Finding the biaxial strain in the (0001) plane that gives WMoSe4 (P-6m2) the effective hole mass we want

Our task is to find the biaxial strain in the (0001) plane at which WMoSe4 (P-6m2) has an effective hole mass of 0.89 mₑ, within 0.01 mₑ. We shall do this by running GLLB-SC calculations in GPAW. These calculations start from crystal structures that had been relaxed with another method, namely r2SCAN+D3(BJ). Each calculation has to use one of the settings listed here: -1, 0, +1 and +2 %.

A first run at -1 % returns 1.01 mₑ. Our first run sat at one end of the range of settings, and the value it gave was too high. The only way forward is towards the other end, so we try +1 % next and obtain 0.89 mₑ. This lies within the tolerance, so the search is finished after two runs.